**Finding the share of B replaced by C that gives LuYIr6B4 (P6/mmm) a chosen density**

We look for the share of B replaced by C at which LuYIr6B4 (P6/mmm) has a density of 14.99 g/cm³, within 0.02 g/cm³, using RPBE in VASP. Keep in mind that runs can be done only at 0, 25, 50, 75 and 100 %.

We start at 0 % and obtain 14.76 g/cm³. Since the first run already used a setting at the edge of the range and gave too low a value, only one direction is left. The run with 50 % gives 15.00 g/cm³.

This is within the tolerance, so the search ends here. Between the runs, exactly 14.99 g/cm³ is reached at about 47.9 %, by interpolation.